## Searching among bismuth-doped crystals for a given change in volume per atom

This section searches 12 bismuth-doped crystals for a crystal with a change in volume per atom of 1.5 %, to within 0.1 %. Each candidate in turn is calculated in the unnamed plane-wave code with r2SCAN. For every candidate the distance to the site's neighbours is already known from earlier calculations. The table below collects these values.

| candidate | crystal structure | defect | mean distance to neighbours (Å) |
|---|---|---|---|
| UOs2Si2 | I4/mmm | Bi-doped, cell of 40 atoms | 2.63 |
| Ni3Si | Cu3Au type | Bi-doped, cell of 32 atoms | 2.59 |
| WSi2 | I4/mmm | Bi-doped, cell of 48 atoms | 2.74 |
| FeCo | CsCl type | Bi-doped, cell of 32 atoms | 2.59 |
| Cu | fcc | Bi-doped, cell of 27 atoms | 2.67 |
| Si5Ge6Pb | P3m1 | Bi-doped, cell of 36 atoms | 2.84 |
| VSiC2 | P3m1 | Bi-doped, cell of 48 atoms | 2.31 |
| Au5Sn | R32 | Bi-doped, cell of 24 atoms | 3.04 |
| Mg2Si | antifluorite | Bi-doped, cell of 48 atoms | 2.94 |
| Pt | fcc | Bi-doped, cell of 27 atoms | 2.83 |
| TaSi4C5 | P3m1 | Bi-doped, cell of 40 atoms | 2.40 |
| In | I4/mmm | Bi-doped, cell of 32 atoms | 3.40 |

Within bismuth-doped crystals, earlier results show the change in volume per atom mostly falling as the distance to the site's neighbours rises, so that a larger distance to the site's neighbours points to a smaller change in volume per atom. This guides the selection. We begin with Bi-doped TaSi4C5, which gives 1.8 %. Being too high, the value points to a larger distance to the site's neighbours. Accordingly, Bi-doped Ni3Si (2.59 Å) is calculated next, giving 3.8 %. The result for Bi-doped Ni3Si moved away from the target, against the rule of thumb, so the distance to the site's neighbours is evidently not all that counts. The search therefore continues. With the last value too high, Bi-doped Mg2Si is taken next, as its distance to the site's neighbours (2.94 Å) is larger. The calculation yields 1.5 %. The crystal sought is therefore this one, found within the tolerance of the target after three runs.